Calculations with PBEsol, run in CP2K 2026.2, are used to find the biaxial strain in the (100) plane at which MnCdCoSi (P4mm) has a maximum atomic spin moment of 2.882 μB to within 0.010 μB. Calculations are restricted to 0, +1.2, +2.4 and +3.6 %, with no values in between.

A first run at 0 % yields 2.753 μB. An extreme setting was tried first and gave too low a value. The remaining options all lie on one side, so +1.2 % comes next: 2.812 μB. Drawing a straight line through the last two results gives about +2.6 %, so the next run is at +2.4 %, the nearest setting. It gives 2.878 μB. That meets the target of 2.882 μB within the tolerance, and the search stops after three runs.